The 12 crystals of three elements considered here are calculated one at a time with WC in SIESTA, until one gives a formation energy of −0.996 eV/atom within 0.060 eV/atom.

Values of the mean nearest-neighbour distance from earlier calculations are given for each candidate in the table below.

| candidate | structure | mean nearest-neighbour distance (Å) |
|---|---|---|
| BaTiTe3 | P6_3/mmc | 2.968 |
| TaW2N3 | P-6m2 | 2.197 |
| KInS2 | I4/mcm | 2.716 |
| Ca2InN | Cmcm | 2.503 |
| ZrWN2 | P-6m2 | 2.109 |
| Nb5C2N3 | P-6m2 | 2.227 |
| TiVO4 | Cmmm | 1.922 |
| HfCdN2 | I4_1/amd | 2.208 |
| HfSn3S8 | R-3m | 2.571 |
| LaAgO2 | P6_3/mmc | 2.131 |
| Sc5Al2N7 | R-3m | 2.171 |
| ZrNiSi2 | P4/mmm | 2.697 |

Earlier results for crystals of three elements show that those with a larger mean nearest-neighbour distance mostly have a higher formation energy. This guides the choice of candidate. The first calculation, for HfSn3S8, yields −0.736 eV/atom. The result exceeds the target. The next candidate is therefore Ca2InN, whose mean nearest-neighbour distance is smaller at 2.503 Å, and it yields −0.959 eV/atom. With the target of −0.996 eV/atom met within the tolerance, the search ends here, after two runs, with this crystal.